Candidates are drawn from 15 crystals that contain tellurium, and for each in turn the transverse speed of sound is calculated with PBEsol in the unnamed plane-wave code. The aim is a value of 1.504 km/s, within 0.030 km/s. Each candidate's mean atomic mass, known beforehand, is given in the table below.

| candidate | mean atomic mass (u) |
|---|---|
| MgZn5Te6 (P-31m) | 93.1 |
| K2BiSbTe4 (C2/m) | 114.9 |
| AlCuTe2 (I-42d) | 86.4 |
| AlAgTeSe (I2_12_12_1) | 85.4 |
| Hg5TeSeS3 (R3m) | 130.6 |
| Zn2TeSe (P3m1) | 84.3 |
| Zn2AlAgTe4 (I-42m) | 97.0 |
| ZnBeCdTe3 (Cc) | 94.9 |
| AlCdBiTe (R3m) | 119.0 |
| MgZnCd2Te2Se2 (P1) | 91.0 |
| Zn2Cd2Te3Se (C2) | 102.2 |
| ZnTe (R3m) | 96.5 |
| Ge3Sn3Te3SeS2 (Cm) | 91.7 |
| AlAgHg2Te4 (I-42m) | 130.8 |
| Zn2AlCuTe4 (I-42m) | 91.5 |

For crystals that contain tellurium, earlier calculations indicate that the transverse speed of sound is mostly lower where the mean atomic mass is higher. The selection of candidates follows this trend.

For Zn2AlAgTe4, the first candidate, the transverse speed of sound comes out at 1.930 km/s. The value lies above the target, so AlCdBiTe, whose mean atomic mass of 119.0 u is higher, is calculated next, giving 1.744 km/s. The result exceeds the target. The next candidate is therefore AlAgHg2Te4, whose mean atomic mass is higher at 130.8 u, and it yields 1.519 km/s. That result is within the tolerance, and this crystal is therefore the one sought.